# Finding a target mean nearest-neighbour distance among crystals that contain ruthenium

Among 11 crystals that contain ruthenium, one is sought whose mean nearest-neighbour distance lies within 0.020 Å of 2.613 Å. Candidates are calculated one after the other, using MACE-MPA-0 in MACE.

For all candidates, the mean atomic mass is known in advance. It is listed here.

| candidate | structure | mean atomic mass (u) |
|---|---|---|
| In3Ru2Pb | Pmmm | 126 |
| Ni6IrRuSi8 | Pm | 54 |
| SrCaRu2O6 | P4/mmm | 43 |
| Ba2RuPbO6 | C2/m | 68 |
| Al4CuRu | R-3m | 45 |
| Ga2RhRu | Heusler | 86 |
| CaRu2PbO6 | I-42m | 55 |
| Fe2PtRu | P4/mmm | 102 |
| Ir2RuSi6 | P-3m1 | 73 |
| TaCo3Ru2 | P3m1 | 93 |
| Pt2Ru2Si3Ge | Pm | 94 |

Among crystals that contain ruthenium, those with a higher mean atomic mass mostly have a larger mean nearest-neighbour distance. The search uses this as a guide.

First candidate: SrCaRu2O6, with a mean nearest-neighbour distance of 2.133 Å. Below the target. The search turns to Fe2PtRu, whose mean atomic mass is 102 u, a higher value. Its result is 2.606 Å. The search ends with this crystal, after two runs. Its result is within the tolerance.